The task is to find the biaxial strain in the (0001) plane that brings the volume per atom of BaTiO3 (R3m) to 13.357 Å³, within 0.020 Å³. Each run is an r2SCAN calculation in GPAW 26.7.0. Runs are available only at 0, +0.5, +1 and +1.5 %.

At 0 %, the first run yields 13.135 Å³. So far the value is too low. We know that stretching a crystal usually gives it more volume. The search therefore moves to +0.5 %. The result is 13.252 Å³. By a linear estimate, the target lies at about +0.95 %. The nearest setting available is +1 %, which yields 13.369 Å³. This falls within the tolerance. No further runs are needed.

The runs above are summarized in the table below. They appear in the order in which they were made.

```
strain (%)  volume per atom (Å³)
0                         13.135
0.5                       13.252
1                         13.369
```